The question here is the biaxial strain in the (100) plane at which the volume per atom of PdPtSiGe (P2_1/m) comes to 15.51 Å³, within 0.02 Å³. It is answered by calculations with r2SCAN in VASP. Calculations can be done at -1, -0.5, 0, +0.5 and +1 % and at no other setting.

The first value, obtained at +1 %, is 15.84 Å³. It is known that stretching a crystal usually gives it more volume. With the current value too high, the search continues at +0.5 %, which yields 15.75 Å³. A straight line through the last two runs reaches the target at about −0.83 %. The nearest setting available is −1 %, which gives 15.52 Å³. This agrees with 15.51 Å³ to within the tolerance, and the search is complete.